Problem: find the biaxial strain in the (0001) plane for which the volume per atom of CeYCo6B4 (P6/mmm) equals 10.81 Å³ within a tolerance of 0.03 Å³. Calculations use PET-OMat-S in UPET 0.3.1. Consider only -3, -1.5, 0, +1.5 and +3 %, since runs at any other setting are not possible here.

The run at 0 % returns 10.95 Å³. The current result is too high. It is known that stretching a crystal usually gives it more volume. The search therefore moves to -1.5 %, which gives 10.79 Å³.

The value is accepted. In total, two runs were made. The exact value 10.81 Å³ corresponds, by interpolation between runs, to about -1.31 %.